The pressure at which BeSe (zinc blende) reaches a target Poisson's ratio

For BeSe (zinc blende), we search for the pressure that gives a Poisson's ratio of 0.272 within 0.003. The calculations use PBEsol in VASP. Only the settings 0, 4, 8 and 12 GPa are open to calculation.

Our first run uses 0 GPa and returns 0.224.

A first result below the target at the outermost setting leaves only one direction open. The search therefore turns to 8 GPa and finds 0.271.

With this value inside the tolerance, no further run is needed.